### Finding a set mean nearest-neighbour distance among crystals of space group R3m

Which of 9 crystals of space group R3m has a mean nearest-neighbour distance of 2.448 Å, within 0.030 Å? Runs with PBEsol in the unnamed code test one candidate at a time. For every candidate, the mean atomic mass is known in advance. It is listed below.

| candidate | mean atomic mass (u) |
|---|---|
| Nb3AlRu8 | 93 |
| Cd3Hg2Te5 | 138 |
| ZnCdTeSe | 96 |
| SiGe9 | 68 |
| Ta2AlC | 100 |
| InAu2Sn2Pb | 159 |
| B5SbAs3P | 43 |
| GaIn2B2P5 | 48 |
| Si4Sn | 46 |

Among crystals of space group R3m, a higher mean atomic mass mostly goes with a larger mean nearest-neighbour distance, according to earlier results. We use this to choose the next candidate.

Start with InAu2Sn2Pb. The run gives 2.859 Å. The last result is too high, so the search moves to a lower mean atomic mass. ZnCdTeSe (96 u) gives 2.535 Å. A linear estimate places the target near a mean atomic mass of 79 u. The next candidate is SiGe9 (68 u), the closest of those remaining, with a result of 2.437 Å. It meets the target of 2.448 Å within the tolerance. The search stops after three runs.